# Search over biaxial strain in the (0001) plane for a target minimum direct gap in YAl2InO6 (R32)

Below, the biaxial strain in the (0001) plane is varied for YAl2InO6 (R32) until its minimum direct gap lies within 0.020 eV of 2.527 eV. The calculations were done in Quantum ESPRESSO with PBE. Calculations are available only at the following settings: -3, -2, -1 and 0 %.

The search begins with a run at 0 %. The result is 2.234 eV. The first run was made at an extreme setting, and the result was below the target. Only one side of the range is left to try. With -1 % the value is 2.384 eV. A linear estimate from the last two runs puts the target near -2.0 %. We use the closest available setting, -2 %, and get 2.534 eV. With this result the target of 2.527 eV is met, and the search ends.